# What pressure brings Rb2BrF (P4/mbm) to the wanted mean nearest-neighbour distance

The task is to find the pressure at which Rb2BrF (P4/mbm) has a mean nearest-neighbour distance of 2.9602 Å, to within 0.0090 Å. The mean nearest-neighbour distance is calculated with PBE in the unnamed code. The available settings are 0, 2, 4 and 8 GPa, and no other values can be run.

Starting at 4 GPa, we obtain 2.8524 Å. The value so far is too low. Since pressure usually brings the atoms closer together, the next setting to try is 0 GPa, which gives 2.9653 Å. The search is therefore complete after two runs, with the result within the tolerance. The exact value of 2.9602 Å would lie at about 0.18 GPa, by interpolation between the runs.